**Locating a prescribed minimum direct gap within a set of crystals that contain potassium**

Out of 11 crystals that contain potassium, one is sought whose minimum direct gap equals 2.518 eV within 0.100 eV. The minimum direct gap is computed candidate by candidate with HSE06 in PySCF 2.15.1. Before these calculations, all structures had been relaxed with PBE. The mean atomic mass of each candidate needs no new calculation. It is given in the table below.

\begin{tabular}{lr}
\hline
candidate & mean atomic mass (u) \\
\hline
KCdCl3 (cubic perovskite) & 51.57 \\
K3IBr2 (P-3m1) & 67.33 \\
K2Te (antifluorite) & 68.60 \\
CsK3Cl4 (Pm-3m) & 49.00 \\
K3I2Br (P-3m1) & 75.17 \\
KClO4 (F-43m) & 23.09 \\
K2Se (antifluorite) & 52.39 \\
KNbO3 (P4mm) & 36.00 \\
K3BrCl2 (P-6m2) & 44.68 \\
CsKPdBr4 (Pmmm) & 85.43 \\
K2S (antifluorite) & 36.75 \\
\hline
\end{tabular}

Among crystals that contain potassium, a higher mean atomic mass mostly goes with a smaller value of the minimum direct gap, according to earlier results. The search uses this relation.

1. For the first candidate, K2S, the minimum direct gap is 3.474 eV.
2. Too high a value calls for a higher mean atomic mass. The candidate CsK3Cl4, with 49.00 u, is calculated next and gives 5.815 eV.
3. With CsK3Cl4, the value moved away from the target instead of toward it. The mean atomic mass does not account for everything. The search is continued. Since the result is too high, a candidate with a higher mean atomic mass is chosen. K3I2Br has a mean atomic mass of 75.17 u and gives 4.521 eV.
4. The value exceeds the target, so the search moves to a higher mean atomic mass. The next candidate, CsKPdBr4, has 85.43 u. It yields 2.570 eV.

This crystal meets the target of 2.518 eV within the tolerance. Four runs were needed in total.